The aim is to find the share of S replaced by Se for which NaYS2 (R-3m) has a band gap of 2.33 eV, to within 0.02 eV. Calculations with r2SCAN, carried out in the unnamed code, serve this purpose. The set of permitted settings comprises 0, 33.3, 50, 83.3 and 100 % and nothing beyond these.

A first calculation is carried out at 50 % and returns 2.47 eV. The value exceeds the target, but one run gives no indication of the direction to take. A second run at 100 % gives 2.29 eV. A straight line fitted to the last two values meets the target at approximately 89 %. The run at 83.3 %, the setting closest to this estimate, returns 2.34 eV. The result is therefore close enough to the target of 2.33 eV, and the search ends after three runs.